The question was at which pressure the lattice parameter a of TaVO5 (Pm) would be 3.76 Å, with a tolerance of 0.01 Å. It was answered by runs with PET-OMAD-S in UPET 0.3.1. Only the settings 0, 5, 10 and 15 GPa were open to calculation.

The search began at 0 GPa, where the calculation gave 3.78 Å. The value so far was too high. Since pressure usually shortens the lattice parameters, the next run used 5 GPa, which gave 3.72 Å. The results for the neighbouring settings 0 GPa and 5 GPa lay on either side of 3.76 Å, and both were outside the tolerance. The closest was 3.78 Å, obtained with 0 GPa. Interpolating linearly between the two results gave about 1.7 GPa for the target.